**Selecting from crystals of four elements by formation energy**

The aim is to find which of 8 crystals of four elements has a formation energy of -0.4669 eV/atom, to within 0.0500 eV/atom. The formation energy is calculated for one candidate at a time with r2SCAN in VASP 6.6.1.

The candidates and their mean nearest-neighbour distance, taken from earlier calculations, are shown below.

<table>
<tr><th>candidate</th><th>structure</th><th>mean nearest-neighbour distance (Å)</th></tr>
<tr><td>LaHfNO2</td><td>I2_12_12_1</td><td>2.17</td></tr>
<tr><td>ZrTi2VSi8</td><td>Amm2</td><td>2.49</td></tr>
<tr><td>GaIn3Ag3Sb</td><td>Pm</td><td>2.80</td></tr>
<tr><td>ZrHf2NbN4</td><td>P4/mmm</td><td>2.23</td></tr>
<tr><td>MgZn3Cd2O6</td><td>Cm</td><td>2.01</td></tr>
<tr><td>CsPbBr2Cl</td><td>P4/mmm</td><td>3.14</td></tr>
<tr><td>HfTi2MoC4</td><td>P2/m</td><td>2.18</td></tr>
<tr><td>AlGa4AsP4</td><td>Cm</td><td>2.37</td></tr>
</table>

Candidates are picked using a trend seen in earlier results for crystals of four elements, where a larger mean nearest-neighbour distance mostly goes with a higher formation energy.

Starting with HfTi2MoC4, the result is -0.8163 eV/atom. Since this lies below the target, the next candidate is AlGa4AsP4, with a larger mean nearest-neighbour distance of 2.37 Å. It gives -0.5461 eV/atom. The last two results, joined by a straight line, reach the target at a mean nearest-neighbour distance of approximately 2.43 Å. The next candidate is therefore ZrTi2VSi8 (2.49 Å), giving -0.4707 eV/atom. This is the crystal being sought, so the search ends here.